Search for the biaxial strain in the (001) plane that gives BeSO4 (I-4) the wanted density

Using VASP 6.6.1 with PBEsol, a series of runs for BeSO4 (I-4) was made to locate the biaxial strain in the (001) plane that gives a density of 2.404 g/cm³ to within 0.009 g/cm³. Only the settings -2.4, -1.2, 0, +1.2 and +2.4 % were accessible in the calculations.

A value of 2.452 g/cm³ is obtained in the first run, at 0 %.

So far the result is too high, and stretching a crystal usually lowers its density. The search therefore moves to +2.4 %, where the value is 2.368 g/cm³.

A linear estimate from the last two points puts the target near +1.4 %, so the next run is at +1.2 %, the closest available setting. It yields 2.409 g/cm³.

This lies within the tolerance, so the search ends here.

All runs described above are listed below in the order in which they were made.

```
strain (%)  density (g/cm³)
0                     2.452
2.4                   2.368
1.2                   2.409
```